## Finding a crystal with a given density of states near the Fermi level among films with (100) faces

The aim is to find a crystal among 10 films with (100) faces whose density of states near the Fermi level is 0.28 states/eV per atom, accurate to 0.03 states/eV per atom. Candidates are run one at a time with PBEsol in Quantum ESPRESSO 7.5.

The table below lists the mean nearest-neighbour distance for each candidate, taken from earlier calculations.

| candidate | crystal structure | film | mean nearest-neighbour distance (Å) |
|---|---|---|---|
| In2Ni3Au(100) | I4mm | 5.8 Å | 2.48 |
| Ti2BC(100) | – | 9 Å, Ti at the surface | 2.00 |
| ZrPtGe2(100) | Pmn2_1 | 4.1 Å | 2.62 |
| CuAu3Sn4(100) | C2/m | 16.1 Å | 2.67 |
| NaNiO2(100) | C2/m | 10.0 Å | 1.97 |
| ZrNiSi2(100) | Pmn2_1 | 9.6 Å | 2.42 |
| Ni5Pt(100) | C2/m | 6.1 Å | 2.48 |
| HfCo2Si2(100) | I4/mmm | 7.4 Å | 2.31 |
| NbNi3(100) | I4/mmm | 5.4 Å | 2.47 |
| NiSi(100) | Pnma | 10.2 Å | 2.26 |

Among films with (100) faces, a larger mean nearest-neighbour distance has mostly gone with a higher density of states near the Fermi level in earlier results. We use this to choose the next candidate.

For NbNi3(100), the first candidate, the calculated density of states near the Fermi level is 1.17 states/eV per atom. Since the value is too high, a crystal with a smaller mean nearest-neighbour distance comes next. That is Ti2BC(100), at 2.00 Å, and it yields 0.35 states/eV per atom. This is above the target, so we move to a crystal with a smaller mean nearest-neighbour distance, namely NaNiO2(100) (1.97 Å), which gives 0.27 states/eV per atom. This is the crystal in question, found after three runs.